The question is which share of Ge replaced by Pb gives GeSiC2 (P3m1) a band gap of 1.83 eV, with a tolerance of 0.10 eV. Runs with LAK in VASP 6.6.1 settle it. A relaxation with PBEsol precedes these calculations and fixes the crystal structures. The calculations cover only the settings 0, 33.3, 66.7 and 100 %.

We start the search at 100 %, which gives 1.08 eV.

The search begins at one end of the available settings. The result lies below the target, which points the search inward. The run with 66.7 % follows and gives 1.76 eV. This lies within the tolerance, and the search ends after two runs.